Biaxial strain in the (001) plane as a means of setting the density of CaLi4N2 (I4_1/amd)

At which biaxial strain in the (001) plane does the density of CaLi4N2 (I4_1/amd) reach 1.74 g/cm³, within 0.01 g/cm³? This was determined by PBE+D3(BJ) calculations in SIESTA. The setting may take the values -2.4, -1.2, 0, +1.2 and +2.4 % and no others.

At +1.2 %, the initial calculation yields 1.76 g/cm³. So far the value is too high. It is known that stretching a crystal usually lowers its density. The search therefore continues with +2.4 %, and the result is 1.73 g/cm³. The result is within the tolerance, so no further runs are needed. The search required two runs in total.